A search among crystals that contain bromine for a chosen effective hole mass

We search 10 crystals that contain bromine for a crystal whose effective hole mass is 1.1 mₑ to within 0.1 mₑ. Each candidate is calculated separately with PBEsol, using VASP.

The band gap of each candidate is known from earlier calculations and is listed in the table below.

| candidate | structure | band gap (eV) |
|---|---|---|
| RbKAl2Br8 | Cmmm | 2.22 |
| Ca2PBr | R-3m | 1.42 |
| Cs2Pb2IBr2Cl3 | Fmmm | 1.49 |
| Cs2BrF | Heusler | 4.76 |
| TiZnBr6 | R-3 | 1.04 |
| CaBr2 | rutile | 4.35 |
| Cs2Ge2Br3Cl3 | Cm | 0.74 |
| Li2PdBr4 | P4/mmm | 0.45 |
| K2IBr | P4/mmm | 4.01 |
| Cs4Br3Cl | Im-3m | 4.54 |

For crystals that contain bromine, earlier results suggest that the effective hole mass is mostly larger where the band gap is larger. We use this as a guide.

Starting with TiZnBr6, we obtain 0.6 mₑ.

This is too low, so we move to a crystal with a larger band gap: Cs2Pb2IBr2Cl3, with 1.49 eV. It gives 0.2 mₑ.

Contrary to the rule of thumb, Cs2Pb2IBr2Cl3 takes us away from the target. More than the band gap is at play, so the search continues. Because the last result is too low, the next choice is K2IBr, a crystal with a larger band gap (4.01 eV). It gives 1.0 mₑ.

This crystal meets the target within the tolerance, and no further candidates need to be checked.